**Identification of a crystal with a specified longitudinal speed of sound among crystals that contain niobium**

Which of 13 crystals that contain niobium has a longitudinal speed of sound of 4.02 km/s, within 0.20 km/s? Candidates were calculated one at a time using SevenNet-l3i5 in SevenNet 0.13.0. Previously calculated mean nearest-neighbour distances of the candidates are listed below.

<table>
<tr><th>candidate</th><th>mean nearest-neighbour distance (Å)</th></tr>
<tr><td>ZrTa2NbN4 (Cmmm)</td><td>2.23</td></tr>
<tr><td>Ta2Nb4Se15 (Cm)</td><td>2.54</td></tr>
<tr><td>TaNb4Mo5 (P4/mmm)</td><td>2.81</td></tr>
<tr><td>Ti3Nb3Si2C4 (P3m1)</td><td>2.25</td></tr>
<tr><td>RbKNb2O6 (P4/mmm)</td><td>2.21</td></tr>
<tr><td>NbP (WC type)</td><td>2.55</td></tr>
<tr><td>Ti3NbN4 (Pm-3m)</td><td>2.16</td></tr>
<tr><td>Hf2TiNbO8 (Cmm2)</td><td>2.04</td></tr>
<tr><td>Ba3Nb2SnO9 (Cmmm)</td><td>2.25</td></tr>
<tr><td>TaNb (CsCl type)</td><td>2.88</td></tr>
<tr><td>Li2NbAsO6 (R-3)</td><td>1.90</td></tr>
<tr><td>ZrNbN2 (P-6)</td><td>2.18</td></tr>
<tr><td>Ti2NbCN2 (P3m1)</td><td>2.14</td></tr>
</table>

For crystals that contain niobium, earlier results indicated that the longitudinal speed of sound was mostly lower where the mean nearest-neighbour distance was larger. The search made use of this.

The first candidate was Ti2NbCN2, with a longitudinal speed of sound of 8.79 km/s. Too high. The next candidate, TaNb4Mo5, had a larger mean nearest-neighbour distance (2.81 Å) and gave 5.28 km/s. With the result too high, the search moved to a larger mean nearest-neighbour distance: TaNb (2.88 Å), which gave 4.00 km/s. This crystal fulfilled the target, 4.02 km/s, and the search ended after three runs.